This page follows a search among 13 crystals of space group P6_3/mmc for a density of 14.504 g/cm³, within 0.300 g/cm³. Each candidate gets its own HSE06 calculation in the unnamed plane-wave code. The known mean atomic mass of every candidate appears in the following table.

| candidate | mean atomic mass (u) |
|---|---|
| Ti2GeC | 45 |
| Cr3Sn | 69 |
| Cu3Ir | 96 |
| Ru3W | 122 |
| Ru3Mo | 100 |
| Ti2AlN | 34 |
| Sc2GaC | 43 |
| Ti2Al | 41 |
| Cu3Au | 97 |
| Ti3SiC2 | 33 |
| ZnWN2 | 69 |
| Cr3Ge | 57 |
| LuAuO2 | 101 |

Earlier results for crystals of space group P6_3/mmc show that those with a higher mean atomic mass mostly have a higher density. We use this to guide the choice.

For Cu3Au, the first candidate, we get 11.969 g/cm³.

This is too low, so we move to a crystal with a higher mean atomic mass: Ru3W, with 122 u. It gives 14.638 g/cm³.

That makes this crystal the one we want, and we stop here.